## Finding the pressure that gives CaZn2O3 (P3m1) a wanted mean nearest-neighbour distance

Calculations with LDA in CP2K 2026.2 are used to determine the pressure at which the mean nearest-neighbour distance of CaZn2O3 (P3m1) comes to 1.9565 Å, within a tolerance of 0.0020 Å. The calculations, however, can only be carried out at 0, 3, 6 and 12 GPa, and at no other settings.

A first calculation at 0 GPa returns 1.9802 Å. The result up to this point is too high. It is known that pressure usually brings the atoms closer together, so the setting has to be shifted accordingly, and with 6 GPa the calculation gives 1.9563 Å. That is within the tolerance around the target of 1.9565 Å, which brings the search to an end.